Finding the strain along [100] under uniaxial stress that gives LiCoF4 (P2_1/c) the wanted mean nearest-neighbour distance

Here we search for the strain along [100] under uniaxial stress that gives LiCoF4 (P2_1/c) a mean nearest-neighbour distance of 1.9225 Å, within 0.0004 Å. Each run is a calculation with PBE in Quantum ESPRESSO 7.5. We can only run the calculations at the following settings: -3, -2, -1 and 0 %. Values in between are not available.

The calculation at -3 % comes first and gives 1.9185 Å. Our result is too low, so we need to move the setting. We know that stretching a crystal usually moves its atoms apart. That points us to -1 %, which gives 1.9248 Å. A linear estimate based on the last two runs points to about -1.7 %. At -2 %, the nearest available setting, the result is 1.9224 Å. We have hit the target of 1.9225 Å closely enough, so no more runs are needed. In total the search took three runs.